Calculations with PBEsol, run in Quantum ESPRESSO, are used to find the biaxial strain in the (0001) plane that gives NaScO2 (R-3m) a mean nearest-neighbour distance of 2.221 Å within 0.002 Å. Runs can be carried out at the following settings only: -1, 0, +1 and +2 %.

A first run is made at 0 %. It gives 2.199 Å. As stretching a crystal usually moves its atoms apart, and the present result is too low, the setting +1 % lies on the appropriate side. Its run gives 2.209 Å. The last two runs, joined by a straight line, point to about +2.2 %. At +2 %, the nearest setting available, the result is 2.220 Å. This is within the tolerance, and the search ends here.

A summary of the runs, in the sequence in which they were made, is given below.

| strain (%) | mean nearest-neighbour distance (Å) |
|---|---|
| 0 | 2.199 |
| 1 | 2.209 |
| 2 | 2.220 |